# Matching a target mean nearest-neighbour distance within a set of crystals of three elements

The question addressed is which of 15 crystals of three elements reaches a mean nearest-neighbour distance of 3.389 Å, within 0.040 Å. The mean nearest-neighbour distance is obtained candidate by candidate from PBE+D3 calculations in CP2K.

The candidates are listed below together with their mean atomic mass, which is known beforehand.

```
candidate,mean atomic mass (u)
AlGa3O6 (R3),33
NaInCl4 (C2/m),47
MgSiO3 (Imm2),20
Ga2BAs3 (P3m1),63
Ga2InAs3 (I-4m2),80
TlPbI3 (cubic perovskite),158
Ca2OF2 (Cmmm),27
MgCO3 (R-3c),17
Al2TeSe (R3m),65
GeSn3O8 (P2/m),46
SiSnC2 (R3m),43
CdSiAs2 (I-42d),73
CaCdCl4 (C2/m),49
Sb2Te2S (R3m),106
AlGaO3 (R3c),29
```

For crystals of three elements, earlier results indicate that the mean nearest-neighbour distance is mostly larger where the mean atomic mass is higher. This trend is used to choose the next candidate.

The first candidate is GeSn3O8, with a calculated mean nearest-neighbour distance of 2.016 Å. As the result falls short of the target, the next candidate should have a higher mean atomic mass. TlPbI3, at 158 u, is chosen and yields 3.370 Å. It is thus the crystal that was sought, and the search ends here.